## The strain normal to the plane of ScNi (CsCl type) as a function of biaxial strain in the (001) plane, and where it hits the target

At which biaxial strain in the (001) plane does the strain normal to the plane of ScNi (CsCl type) reach 2.7 %, within 0.2 %? We answer this with MACE-MPA-0 calculations in MACE 0.3.16. Only the settings -3, -1.5, +1.5 and +3 % are available, so the search is limited to these values.

The search opens with a run at -1.5 %, which gives 1.2 %. Because a crystal that is stretched in a plane usually gets thinner across it and the current value is too low, the next setting to try is -3 %. This yields 2.6 %. That is within the tolerance, and the search ends after two runs.